Calculations with r2SCAN+rVV10 in the unnamed code are used to determine the biaxial strain in the (0001) plane at which GeSnO4 (P-3m1) attains a band gap of 2.015 eV, to within 0.050 eV. The geometries on which these values rest were obtained earlier by relaxation with rVV10. Runs are possible at no settings other than -2, -1, 0, +1 and +2 %, so the question can be answered only to within the spacing of this set.

A first calculation at 0 % yields 1.901 eV.

The value so far lies below the target, but one run alone does not reveal the direction in which to move, so a second is made at -1 %, giving 2.149 eV. The search therefore stops here. The target value 2.015 eV lies between the results for the adjacent settings -1 % and 0 %, but both miss it by more than the tolerance allows. The better of the two is 0 %, with 1.901 eV, while a straight line through both results meets the target at approximately -0.5 %.